The density of Ta6SiGe (Pm-3) should reach 15.36 g/cm³ within 0.04 g/cm³. The biaxial strain in the (001) plane is varied to find the point. Method: MACE-MPA-0, program: MACE. The choice is limited to -2, -1, 0, +1 and +2 %. Runs at other settings are not possible.

The first run is at 0 %. It gives 14.99 g/cm³. Stretching a crystal usually lowers its density. The value so far is too low. So -1 % is tried next. It gives 15.17 g/cm³. Drawing a straight line through the two latest runs points to about -2.1 %. So the next run is at -2 %, which gives 15.33 g/cm³. This lies within the tolerance. The search ends.